**Finding the biaxial strain in its plane at which BiSbSe3 (single layer) has a desired maximum zone-centre phonon frequency without LO shift**

This study addressed the biaxial strain in its plane required for a maximum zone-centre phonon frequency without LO shift of 190 cm⁻¹ in BiSbSe3 (single layer), within 1 cm⁻¹. The maximum zone-centre phonon frequency without LO shift was calculated with PBEsol using VASP 6.6.1. Only the settings -2, -1, 0, +1 and +2 % were available for the calculations.

The starting point was 0 %, with a result of 201 cm⁻¹.

The value so far was too high, so a second calculation was performed at +1 % to determine the direction. This gave 196 cm⁻¹.

Drawing a straight line through the last two points gave an estimate of about +2.2 %. The nearest available setting was +2 %, which gave 190 cm⁻¹.

The target of 190 cm⁻¹ was thus met within the tolerance, and no further runs were made.

The runs were performed in the sequence given in the following table.

| strain (%) | max. phonon at Γ, no LO shift (cm⁻¹) |
|---|---|
| 0 | 201 |
| 1 | 196 |
| 2 | 190 |